# Finding the pressure that gives Pt4SiGe (C2/m) a target mean nearest-neighbour distance

For Pt4SiGe (C2/m), the pressure is varied until the mean nearest-neighbour distance reaches 2.4513 Å within 0.0010 Å. Each run is a PBEsol calculation in the unnamed plane-wave code. The data set covers 0, 1.5, 3 and 6 GPa and no intermediate settings.

Starting at 0 GPa gives a value of 2.4569 Å. The value so far is too high. Since pressure usually brings the atoms closer together, the next run uses 3 GPa, which gives 2.4470 Å. Following a straight line through the last two points, the target should be reached near 1.7 GPa. At 1.5 GPa, the closest available setting, the result is 2.4519 Å. That result is close enough to 2.4513 Å, and the search stops after three runs.